## The lattice parameter c of YTlTe2 (R-3m) as a function of share of Te replaced by S

Using PBEsol in VASP, we search for the share of Te replaced by S that gives YTlTe2 (R-3m) a lattice parameter c of 7.936 Å, within 0.030 Å. Only the settings 0, 25, 50, 75 and 100 % were available for the calculations.

The search begins at 0 %, with a result of 8.391 Å.
Our first run used the outermost setting there is, and the value it gave is too high. That leaves just one side to explore, so we move on to 25 %, which yields 8.264 Å.
A straight line through the last two runs reaches the target at about 90 %. The nearest available setting is 100 %, which gives 7.717 Å.
Going by a straight line through the last two runs, the target lies at about 70 %. So the next run is at 75 %, the nearest possible setting, which gives 7.933 Å.
The result is within the tolerance, so the search is complete after four runs in total.